The target is a minimum direct gap of 1.90 eV, with a tolerance of 0.04 eV. There are 9 crystals of two elements to choose from. Each minimum direct gap comes from a B3LYP calculation in PySCF. The input structures had been relaxed with rev-vdW-DF2. Each candidate has a known mean atomic mass. These values are listed here.

```
candidate	mean atomic mass (u)
WSe2 (P6_3/mmc)	113.93
GeS (Pnma)	52.34
WTe2 (P6_3/mmc)	146.35
PbSe (rock salt)	143.09
MoSe2 (P6_3/mmc)	84.63
PbTe (rock salt)	167.40
PbS (rock salt)	119.63
MoS2 (P6_3/mmc)	53.36
MoTe2 (P6_3/mmc)	117.05
```

Earlier results for crystals of two elements show a trend. Those with a higher mean atomic mass mostly have a smaller minimum direct gap. This trend guides the choice of candidates. The search starts with MoSe2. The result is 2.40 eV. The result is above the target. The next candidate should have a higher mean atomic mass. That is PbSe, at 143.09 u, which gives 1.47 eV. A linear estimate from the last two results points to a mean atomic mass near 116.06 u. The closest remaining candidate is MoTe2 (117.05 u). Its result is 1.91 eV. This crystal reaches 1.90 eV within the tolerance. The search stops here.